I searched for the share of Ti replaced by Ni that gives Ti (hcp) a density of 7.76 g/cm³, accepting a deviation of 0.20 g/cm³. All runs used MACE-MPA-0 with MACE. The available settings are limited to 0, 25, 62.5, 75 and 100 %, so the answer has to be taken from among these.

At 100 %, the calculation gives 8.94 g/cm³.

With the first run at the end of the available range giving a value that is too high, all remaining settings lie on one side of it. Of these, 75 % is tried next and gives 7.88 g/cm³. With the result inside the tolerance, the search stops at this point.